Take Hf3TaSe2S6 (single layer). Which biaxial strain in its plane gives it a density of states near the Fermi level of 0.314 states/eV per atom, to within 0.007 states/eV per atom? We'll find out by running PBEsol in GPAW. Runs are possible at 0, +1.5, +3 and +6 %. That's the full list.

Start with 0 %. It comes out at 0.287 states/eV per atom.
Too low at the extreme setting. So we can drop that end and look only the other way. +3 % is next. The result is 0.342 states/eV per atom.
Draw a straight line through the last two runs. It hits the target at about +1.5 %. The nearest setting we can use is +1.5 %. There we get 0.311 states/eV per atom.
That is inside the tolerance. We end the search after three runs.